We have 13 crystals that contain lithium and want the one whose band gap is 2.15 eV, give or take 0.08 eV. Using PBEsol in VASP, we compute the band gap candidate by candidate. From earlier calculations we already know the formation energy of each candidate:

```
candidate             formation energy (eV/atom)
LiAlO2 (P3m1)                             -2.544
Rb2LiRhCl6 (P-3m1)                        -1.509
Li4Al2Ga2Te5Se3 (P1)                      -0.748
CsLiSnN2 (P-4m2)                          -0.101
LiIn3Fe6Sb3 (P-6m2)                        0.024
Li4H8IBr2ClO4 (Pm)                        -1.349
LiZnAgS2 (I-4m2)                          -0.474
Li6Ga5Cd (P3m1)                           -0.343
Li2AlCuAs2 (R3m)                          -0.439
Li2ZrTi (Imma)                             0.117
Na5LiS6 (Amm2)                            -0.842
Li12BiSb3 (Pm-3m)                         -0.632
LiLaTi2O6 (I-42m)                         -3.138
```

Among crystals that contain lithium, a higher formation energy mostly goes with a smaller band gap, according to earlier results. That helps us pick the next candidate.

We begin with LiIn3Fe6Sb3, which gives 0.00 eV.

That is too low, so next we take a crystal with a lower formation energy: Rb2LiRhCl6, whose formation energy is -1.509 eV/atom. It gives 1.65 eV.

Since the result is below the target, we pick LiAlO2, with a lower formation energy of -2.544 eV/atom. Result: 2.03 eV.

The last two results, joined by a straight line, suggest a formation energy of about -2.871 eV/atom. Nearest among the rest is LiLaTi2O6 with -3.138 eV/atom, and it comes out at 2.11 eV.

That matches 2.15 eV within the tolerance, so this crystal is our answer.